**Search among crystals that contain tantalum for a specified value of the effective electron mass**

Among 14 crystals that contain tantalum, the one with an effective electron mass of 1.8 mₑ, within 0.1 mₑ, is sought. The effective electron mass is calculated for one candidate at a time with r2SCAN in VASP. Earlier calculations provide the band gap of every candidate, as summarised in the table below.

```json
[
  {"candidate": "YTaS4", "structure": "C2/c", "band gap (eV)": 0.84},
  {"candidate": "TaPbAsO6", "structure": "P312", "band gap (eV)": 1.97},
  {"candidate": "Rb2TaNbO6", "structure": "Pmm2", "band gap (eV)": 2.70},
  {"candidate": "Rb2KTaO8", "structure": "I-42m", "band gap (eV)": 3.80},
  {"candidate": "La2ScTaO7", "structure": "Cmmm", "band gap (eV)": 3.13},
  {"candidate": "TaSn2BiO6", "structure": "Amm2", "band gap (eV)": 2.71},
  {"candidate": "TaNbS5", "structure": "Pmm2", "band gap (eV)": 1.11},
  {"candidate": "BaTaNO2", "structure": "P4/mmm", "band gap (eV)": 0.71},
  {"candidate": "BaLi2Ta2O7", "structure": "I4/mmm", "band gap (eV)": 2.68},
  {"candidate": "TaNbO5", "structure": "Cmcm", "band gap (eV)": 1.74},
  {"candidate": "TaNbSb2O10", "structure": "Pm", "band gap (eV)": 1.94},
  {"candidate": "La2TaNbO8", "structure": "C2", "band gap (eV)": 4.21},
  {"candidate": "Ba3SrTaNbO9", "structure": "P3m1", "band gap (eV)": 3.63},
  {"candidate": "LaTaPb2O6", "structure": "P4/mmm", "band gap (eV)": 0.34}
]
```

Candidates were chosen with reference to earlier results for crystals that contain tantalum, which show that a larger band gap mostly goes with a larger effective electron mass. Starting with TaPbAsO6, a value of 0.6 mₑ is obtained. With the result below the target, La2TaNbO8 is selected next for its larger band gap of 4.21 eV. This yields 2.8 mₑ. Assuming a linear relation between the last two points, the target corresponds to a band gap of roughly 3.19 eV. Among the candidates left, La2ScTaO7 is closest at 3.13 eV, and it yields 1.8 mₑ. This is within the tolerance of the target, 1.8 mₑ, and this crystal is therefore identified as the one sought. The search ended after three runs.